Task: tune the pressure until Rh (fcc) has a change in volume per atom of −5.76 %, within 0.20 %. All runs are PET-OMAD-S in UPET 0.3.1. The available settings are limited to 5, 10, 15 and 20 GPa, and the answer must be sought among these.

Run 1 at 5 GPa gives −1.86 %. Since the first run already used an extreme setting and its value was too high, the search can only move one way. 15 GPa is next and gives −4.56 %.

Drawing a straight line through the last two points puts the target near 19.4 GPa. So next is 20 GPa: −5.76 %. This falls within the tolerance of the target, and the search ends after three runs.